Which of 9 crystals that contain zirconium has a shear modulus of 59.2 GPa, within 3.0 GPa? Candidates were calculated one at a time with SevenNet-0+D3(BJ) in SevenNet 0.13.0.

The table below lists the formation energy of each candidate, taken from earlier calculations.

<table>
<tr><th>candidate</th><th>structure</th><th>formation energy (eV/atom)</th></tr>
<tr><td>ZrTiCl8</td><td>P2</td><td>−1.836</td></tr>
<tr><td>NaZr2BiO6</td><td>P4/mmm</td><td>−2.510</td></tr>
<tr><td>Ba3ZrPb2O9</td><td>P-3m1</td><td>−2.343</td></tr>
<tr><td>ZrHf2SnS8</td><td>I-42m</td><td>−1.297</td></tr>
<tr><td>ZrHfGe2O8</td><td>I-4m2</td><td>−2.637</td></tr>
<tr><td>BaSrZr2O6</td><td>Fm-3m</td><td>−3.326</td></tr>
<tr><td>ZrCdO3</td><td>R3c</td><td>−2.468</td></tr>
<tr><td>CaLa2ZrO6</td><td>P2_1/c</td><td>−3.421</td></tr>
<tr><td>BaZrI2O2</td><td>P4mm</td><td>−2.503</td></tr>
</table>

For crystals that contain zirconium, a higher formation energy had mostly gone with a lower shear modulus in earlier results, and this was used to decide which candidate to try.

1. First, ZrHf2SnS8 was calculated: 11.2 GPa.
2. Since the value fell short of the target, ZrCdO3, with its lower formation energy of −2.468 eV/atom, was taken next, giving 60.6 GPa.

The crystal sought had been found, after two runs.